This search covers 12 crystals of space group Immm. The aim is a density of 11.896 g/cm³, within 0.200 g/cm³, calculated with MACE-MPA-0 in MACE 0.3.16, one crystal after another.

The mean atomic mass is already known for every candidate:

| candidate | mean atomic mass (u) |
|---|---|
| Mg3Sn2O5 | 39.0 |
| HfSi3O8 | 32.6 |
| Nb2CuSi2 | 61.1 |
| V2MoSnO8 | 37.0 |
| Ca3Al2Si2 | 32.9 |
| Mn3Al4 | 39.0 |
| Ba2BiSb2 | 145.4 |
| Ta2CrC3 | 75.0 |
| Cr2MoN3 | 40.3 |
| TiV3S8 | 38.1 |
| Si3GeSn4O16 | 37.0 |
| CaS2 | 34.7 |

Among crystals of space group Immm, a higher mean atomic mass mostly goes with a higher density, according to earlier results. The search uses this to pick candidates.

1. We start with CaS2 and get 2.431 g/cm³.
2. That is too low, so we move to a crystal with a higher mean atomic mass: Ta2CrC3, at 75.0 u. It gives 12.014 g/cm³.

That matches 11.896 g/cm³, and the search ends with this crystal after two runs.